Calculations with PBEsol in VASP are run on one candidate at a time to find which of 14 crystals that contain antimony has a bulk modulus of 59.7 GPa, within 2.0 GPa. The table sets out the mean nearest-neighbour distance of every candidate, as known from earlier calculations.

| candidate | structure | mean nearest-neighbour distance (Å) |
|---|---|---|
| InB2Sb2As | Imm2 | 2.240 |
| Al2GaIn3Sb6 | P31m | 2.701 |
| Al5BSb6 | P3m1 | 2.569 |
| Cs2AgSbCl6 | Fm-3m | 2.859 |
| NaSbTeSe | P2/m | 2.975 |
| Al4SbAs2P | Cm | 2.439 |
| SrCd2Sb2 | P-3m1 | 2.962 |
| ZnSiBiSb | I2_12_12_1 | 2.629 |
| In2BSb2P | I-4m2 | 2.457 |
| Ga5Sb3P2 | R3m | 2.470 |
| Y3ScPt4Sb4 | P-43m | 2.778 |
| Ga4SbAs2P | Cm | 2.424 |
| CaCd2Sb2 | P-3m1 | 2.931 |
| Ga3SbP2 | I-4m2 | 2.423 |

Earlier results for crystals that contain antimony show that those with a larger mean nearest-neighbour distance mostly have a lower bulk modulus, which guides the choice.

The first candidate is Ga3SbP2, with a bulk modulus of 71.0 GPa. As the value is above the target, Al5BSb6 is chosen next for its larger mean nearest-neighbour distance of 2.569 Å. It yields 57.1 GPa. A straight line through the last two results puts the target at a mean nearest-neighbour distance of about 2.542 Å. Of those left, Ga5Sb3P2 comes nearest (2.470 Å) and gives 60.6 GPa. Close enough to 59.7 GPa, so this crystal is the one looked for.